**Searching films with (100) faces that contain arsenic for a target band gap**

For 10 films with (100) faces that contain arsenic, the question is which one has a band gap of 0.90 eV, give or take 0.05 eV. The band gap of each candidate is calculated in turn with PBE in GPAW. For each candidate, the mean nearest-neighbour distance is already known from earlier calculations:

```
candidate       crystal structure                    film  mean nearest-neighbour distance (Å)
CuAgAs2S2(100)             Pmn2_1                   5.8 Å                                2.271
GaInAs2(100)                   C2                  21.1 Å                                2.537
WMoSi2As2(100)                  –  8 Å, As at the surface                                2.631
Al2B3As5(100)                  C2                  16.5 Å                                2.183
AlGa4As5(100)                 I-4                   9.1 Å                                2.521
Ga2AsP(100)                Pmn2_1                   7.9 Å                                2.404
NbSiAs(100)                P4/nmm                   3.5 Å                                2.523
GaInSbAs(100)                Pmm2                  15.3 Å                                2.631
AlGa2As3(100)               I-4m2                   8.1 Å                                2.472
TaAsP(100)                   C2/m                  16.1 Å                                2.563
```

Within films with (100) faces that contain arsenic, earlier results point to a smaller band gap for those with a larger mean nearest-neighbour distance, in most cases. This serves as a guide in the search. For Ga2AsP(100), the first candidate, the result is 1.21 eV. That is too high, so a crystal with a larger mean nearest-neighbour distance comes next: AlGa4As5(100), with 2.521 Å. It gives 0.92 eV. This crystal is the one that was looked for, found after two runs.